The aim is to find, among 11 crystals that contain boron, a crystal whose band gap is 4.9 eV within 0.1 eV. Each candidate is calculated in turn with r2SCAN+rVV10 in VASP 6.6.1. Geometries come from a prior relaxation with rev-vdW-DF2.

The mean atomic mass of each candidate is already known:

```
candidate,mean atomic mass (u)
AlBAs2 (P-62m),47
B2SbN3 (P-3m1),31
AlB2As3 (Cmcm),46
BN (zinc blende),12
AlBSb2 (C2/m),70
AlBP2 (Cmm2),25
Al5BN6 (P-62m),19
InB7N8 (Cmm2),19
FeBN2 (P-6m2),24
GaB3Sb2N2 (P3m1),47
Al3B5N8 (Pmm2),15
```

Earlier results for crystals that contain boron link mean atomic mass and band gap: where the mean atomic mass is higher, the band gap is mostly smaller. This rule guides the search.

1. The search starts with B2SbN3, which gives 0.6 eV.
2. Too low, so the search moves to a lower mean atomic mass. BN, at 12 u, gives 4.9 eV.

It is therefore the crystal that was sought, and no further candidates need checking.